The task is to find the share of Si replaced by Sn that brings the lattice parameter c of SiO2 (rutile) to 2.827 Å. A deviation of up to 0.030 Å is accepted. We use PBEsol in VASP 6.6.1. Only the settings 0, 25, 50, 75 and 100 % are available for runs.

We start at 75 %. The result is 3.084 Å.

This lies above the target. To learn which way to go, a second run follows at 25 %. It yields 2.831 Å. The result lies within the tolerance. No further runs are needed.